Target: a minimum optical phonon frequency of 20.96 cm⁻¹, within 3.00 cm⁻¹. Candidates: 12 crystals of three elements. Each is calculated in turn with PBEsol in the unnamed code. Earlier calculations give the volume per atom for every candidate. The table lists them.

```
candidate         structure  volume per atom (Å³)
Cs2PtBr6              Fm-3m                33.239
YAlO3              P6_3/mmc                11.671
Ta2SeS                P-6m2                16.023
SiSn2C               P2_1/m                21.029
ZnTlF3     cubic perovskite                13.935
TaNbAl6                C2/m                15.617
YAlN2                  P3m1                14.099
CoNiMo2                Pmmm                12.601
ZnHgSe2                  Cm                25.429
AlCuS2                 R-3m                18.241
Lu2Si2O7               C2/m                12.503
AlGa2As3               P3m1                22.714
```

The choice of candidates relies on earlier results for crystals of three elements. There, the minimum optical phonon frequency mostly falls as the volume per atom rises. Those with a larger volume per atom mostly have a lower minimum optical phonon frequency. Run 1: ZnTlF3. Result: 73.76 cm⁻¹. The value lies above the target. So the next candidate should have a larger volume per atom. AlGa2As3 is chosen, at 22.714 Å³. Its result is 54.83 cm⁻¹. Since the value is too high, ZnHgSe2 follows. Its volume per atom of 25.429 Å³ is larger. The calculation gives 19.32 cm⁻¹. This crystal is the one sought. The search ends after three runs.